Matching a wanted change in volume per atom within indium-doped crystals: a computational search

We search 13 indium-doped crystals for one with a change in volume per atom of 3.49 % (to within 0.20 %), calculating candidates one by one with PBEsol in VASP. The table below lists the distance to the site's neighbours for every candidate, taken from earlier calculations.

\begin{tabular}{lrrr}
\hline
candidate & crystal structure & defect & mean distance to neighbours (Å) \\
\hline
Cd5Se4S & R3m & In-doped, cell of 30 atoms & 2.6558 \\
Ge7Sn & P3m1 & In-doped, cell of 32 atoms & 2.5812 \\
Al2Cu & P2/m & In-doped, cell of 36 atoms & 2.7896 \\
SrAuSi3 & I4mm & In-doped, cell of 25 atoms & 2.6713 \\
RuSi & CsCl type & In-doped, cell of 32 atoms & 2.6265 \\
GeO2 & P4\_2/mnm & In-doped, cell of 24 atoms & 2.0821 \\
Ag5Pb2O6 & P-31m & In-doped, cell of 26 atoms & 2.1876 \\
Y2AlGaO6 & R3 & In-doped, cell of 40 atoms & 2.2255 \\
SiGeO4 & I4\_1md & In-doped, cell of 36 atoms & 2.0490 \\
IrO2 & P4\_2/mnm & In-doped, cell of 24 atoms & 2.0894 \\
SiC & wurtzite & In-doped, cell of 36 atoms & 2.1344 \\
Sc2AgGeN4 & P-6m2 & In-doped, cell of 32 atoms & 2.2263 \\
MgZnAl4O8 & F-43m & In-doped, cell of 28 atoms & 2.1286 \\
\hline
\end{tabular}

We are guided by a trend from earlier results for indium-doped crystals: a larger distance to the site's neighbours mostly comes with a smaller change in volume per atom.

The first candidate is In-doped Y2AlGaO6, with a change in volume per atom of -0.65 %.

Since the value falls short, we try In-doped SiGeO4, whose distance to the site's neighbours is smaller at 2.0490 Å. It gives 3.50 %.

This crystal fits the search, and no further candidates need to be checked.